Goal: a mean nearest-neighbour distance of 2.523 Å for HfTiSi4 (Amm2), within 0.001 Å, by adjusting the biaxial strain in the (010) plane. All runs use MACE-MPA-0 in MACE. Calculations can be run at -3.6, -2.4, -1.2 and 0 %, but not at values in between or beyond these.

The run at 0 % comes first and gives 2.533 Å. So far the result has been too high. Stretching a crystal usually moves its atoms apart, which is why I chose -1.2 % for the next run. The result was 2.524 Å. With that, the target is met and no further runs are needed.